At what biaxial strain in the (010) plane does the minimum direct gap of BN (Fmm2) equal 3.779 eV to within 0.008 eV? This is determined by GFN1-xTB calculations in tblite 0.8.0. Only the settings -1, -0.5, 0, +0.5 and +1 % can be computed.

Run 1: at -1 %, result 3.931 eV. An extreme setting was used first and gave a value above the target. The search is thus confined to the settings on the opposite side, of which 0 % is taken next. It yields 3.854 eV.

From the last two runs a linear estimate gives about +0.97 %, so the next run is at +1 %, the nearest setting to it. It returns 3.777 eV. With this result the target of 3.779 eV is reached within the tolerance, and the search stops.